The target is a minimum direct gap of 2.650 eV, within 0.200 eV, among 10 crystals that contain fluorine. We evaluate the candidates singly with r2SCAN+rVV10 in VASP. A relaxation with PBE+D3(BJ) precedes these calculations and fixes the structures.

Each candidate comes with a known mean atomic mass, listed below.

| candidate | structure | mean atomic mass (u) |
|---|---|---|
| SnF4 | P2/c | 39 |
| TaSbF8 | Cmmm | 45 |
| NbF5 | I4/m | 31 |
| GaH4NF4 | I4/mcm | 16 |
| Rb4SrSe2F2 | P4/mmm | 69 |
| YF3 | Immm | 36 |
| GeF4 | I4/mmm | 30 |
| CdF2 | rutile | 50 |
| BiF5 | I4/m | 51 |
| HgF2 | rutile | 80 |

Earlier results for crystals that contain fluorine show that those with a higher mean atomic mass mostly have a smaller minimum direct gap. This guides the choice of candidates. YF3 comes first and gives 7.781 eV. Too high. The next candidate, HgF2, has a higher mean atomic mass (80 u) and yields 1.984 eV. A linear estimate from the last two results suggests a mean atomic mass of about 75 u. Among those left, Rb4SrSe2F2 is closest with 69 u. Its result is 1.459 eV. Contrary to the rule of thumb, Rb4SrSe2F2 takes the value further from the target. The mean atomic mass alone does not decide the outcome, and we continue. Since the value lies below the target, we choose a lower mean atomic mass and calculate BiF5 (51 u), which gives 2.630 eV. The search therefore ends with this crystal after four runs.